Which of 11 crystals that contain nitrogen has a volume per atom of 13.354 Å³, within 0.200 Å³? The volume per atom is calculated with PBE+D3 in GPAW 26.7.0, one candidate at a time.

The candidates are listed below together with their known mean atomic mass.

| candidate | structure | mean atomic mass (u) |
|---|---|---|
| InN | zinc blende | 64 |
| Ga2AsN | P-4m2 | 57 |
| AlGaPN | P3m1 | 35 |
| Al4PN3 | P3m1 | 23 |
| GaInN2 | P-4m2 | 53 |
| AlGaIn2N4 | P-42m | 48 |
| AlIn3N4 | P-43m | 53 |
| Ga4As3N | P-43m | 65 |
| InN | wurtzite | 64 |
| MgGeN2 | R3m | 31 |
| ZnSiN2 | R3m | 30 |

Among crystals that contain nitrogen, those with a higher mean atomic mass have mostly been found to have a larger volume per atom as well. The choice is guided accordingly.

The first crystal calculated is Al4PN3, with a volume per atom of 12.586 Å³. Too low a value calls for a higher mean atomic mass, and ZnSiN2, with 30 u, is calculated next, yielding 10.616 Å³. Contrary to the rule of thumb, the result for ZnSiN2 moved away from the target. The mean atomic mass is therefore not a sufficient guide, and the search is continued. As the value lies below the target, AlGaIn2N4 is selected, having a higher mean atomic mass of 48 u. It gives 13.306 Å³. The target, 13.354 Å³, is met by this crystal, which is therefore the one sought.